Using MACE-MPA-0 in MACE, we search for the pressure that gives Si2GeN4 (R3m) a volume per atom of 8.732 Å³, within a tolerance of 0.020 Å³. Keep in mind that the runs are limited to 0, 4, 8 and 16 GPa.

At 4 GPa, the first result is 8.837 Å³.

So far the result is too high. We know that pressure lowers the volume per atom. That points us to 8 GPa, and this run gives 8.724 Å³.

This lands close enough to 8.732 Å³, and we stop.

An interpolation between the runs puts the exact 8.732 Å³ at about 7.72 GPa.